The aim is to find the strain along [1-100] under uniaxial stress at which ZnAlSbTe (R3m) has a transverse strain of -0.276 % to within 0.050 %. Each run is a PET-OMat-S calculation in UPET. Only -2, -1, +1 and +2 % can be used as settings for the runs.

Starting from -1 % gives 0.257 %.

The current value is too high. It is known that a crystal that is stretched in one direction usually shrinks across it. Accordingly, +1 % comes next and yields -0.251 %.

The tolerance is met, and the search concludes.